# Crystals that contain tin with a given minimum direct gap

The minimum direct gap of 10 crystals that contain tin is calculated one by one with PBEsol in VASP until one comes to 2.130 eV within 0.080 eV. Earlier calculations provide the formation energy for all candidates, as shown here.

| candidate | structure | formation energy (eV/atom) |
|---|---|---|
| K2SnF4 | I4/mmm | -2.47 |
| CrSnO5 | Pm | -1.44 |
| Mg2SnO4 | Pbam | -2.35 |
| Mg4SiSnO8 | F-43m | -2.59 |
| La2ZnSnO6 | P4/mmm | -2.45 |
| ZnHgSnTe3 | Cm | -0.15 |
| Mg3SnO4 | Cm | -2.29 |
| Si3Sn3N8 | C2 | -0.44 |
| LaTaSn2O6 | C2/m | -2.37 |
| BaSnP2O8 | C2/m | -2.47 |

The candidates are crystals that contain tin. Earlier results for crystals that contain tin indicate that a higher formation energy mostly comes with a smaller minimum direct gap, and this guides which candidate is tried. The first candidate is Mg4SiSnO8, with a minimum direct gap of 3.138 eV. The result exceeds the target. Next is CrSnO5, whose formation energy is higher at -1.44 eV/atom, and it gives 1.117 eV. A straight line through the last two results puts the target at a formation energy of about -2.02 eV/atom. Mg3SnO4 comes nearest among those left (-2.29 eV/atom) and gives 2.120 eV. With this result the crystal meets the target of 2.130 eV, after three runs in all.